A lattice parameter a of 4.114 Å, within 0.020 Å, is sought among 8 crystals with the cubic perovskite structure. The lattice parameter a of each candidate is obtained separately from a PBEsol+D4 calculation in GPAW. The mean atomic mass of every candidate is already known and is listed below.

```json
[
  {"candidate": "HfPbO3", "mean atomic mass (u)": 87},
  {"candidate": "CsSnI3", "mean atomic mass (u)": 126},
  {"candidate": "PbZrO3", "mean atomic mass (u)": 69},
  {"candidate": "SrNbO3", "mean atomic mass (u)": 46},
  {"candidate": "BaTaO3", "mean atomic mass (u)": 73},
  {"candidate": "KAlO3", "mean atomic mass (u)": 23},
  {"candidate": "BaPbO3", "mean atomic mass (u)": 79},
  {"candidate": "SrFeO3", "mean atomic mass (u)": 38}
]
```

Within crystals with the cubic perovskite structure, previous results suggest that a higher mean atomic mass usually comes with a larger lattice parameter a, so the mean atomic mass serves as a guide.

1. Starting with SrNbO3, the calculation gives 4.000 Å.
2. Since the result lies below the target, the next candidate should have a higher mean atomic mass. The crystal PbZrO3, with 69 u, gives 4.119 Å.

This meets the target of 4.114 Å within the tolerance, so this crystal is the match, after two runs.